## Selection of a crystal from crystals that contain molybdenum by its volume per atom

Which of 9 crystals that contain molybdenum has a volume per atom of 12.2 Å³, within 0.2 Å³? The volume per atom is calculated for one candidate at a time, with PET-MAD-S 1.6 in UPET 0.3.1.

The following table gives the known mean atomic mass of each candidate.

```
candidate  structure  mean atomic mass (u)
TaPtMo2     P4_2/mmc                141.98
WMoSiGe         P3m1                 95.13
WMo3N2          Imm2                 83.28
HfTiMoN3        Imm2                 60.72
CaMoGeO6        P312                 33.85
Mo5SiB2       I4/mcm                 66.18
HfTiW2Mo2       Imm2                130.99
NbV2Mo2C5     I4/mmm                 44.67
MoC          WC type                 53.98
```

In the earlier results for crystals that contain molybdenum, the volume per atom was mostly larger for crystals whose mean atomic mass is higher. This trend guided the order in which candidates were examined.

The first candidate is MoC, and its volume per atom comes out as 10.4 Å³.

Since the value is too low, a candidate with a higher mean atomic mass is chosen. WMo3N2 (83.28 u) gives 12.1 Å³.

The target of 12.2 Å³ is matched within the tolerance by this crystal, and the search was closed after two runs.